This section searches 12 crystals that contain barium for a Young's modulus of 48 GPa within 7 GPa. Each candidate is calculated in turn with MACE-MPA-0 in MACE.

For each candidate, the formation energy is already known from earlier calculations:

```
candidate   structure  formation energy (eV/atom)
Ba3SrI4O2          Cm                       -2.33
Ba6GaN5      P6_3/mcm                       -0.45
Ba2ZrSnO6      P4/mmm                       -2.86
Ba2TaAsO6       Fm-3m                       -2.61
BaSr2Hf3O9      P-3m1                       -3.52
Ba3ZrNb2O9      P-3m1                       -3.05
Ba3ZrPb2O9     P4/mmm                       -2.35
Ba2NbRuO6       Fm-3m                       -2.50
BaSrAu4O8         I-4                       -1.20
Ba2TaPbO6      P4/mmm                       -2.53
BaSrTa2O6      P4/mmm                       -3.00
Ba2HfRuO6       Fm-3m                       -2.72
```

Earlier results for crystals that contain barium show that those with a higher formation energy mostly have a lower Young's modulus. This guides the choice of candidates. For the first candidate, BaSr2Hf3O9, the calculation yields 242 GPa. To bring the result down, we take a crystal with a higher formation energy, namely BaSrAu4O8 at -1.20 eV/atom. Its result is 93 GPa. A linear estimate from the last two results places the target near a formation energy of -0.50 eV/atom. The nearest remaining candidate is Ba6GaN5 (-0.45 eV/atom), which yields 45 GPa. The result matches the target within the tolerance, which identifies this crystal as the one sought.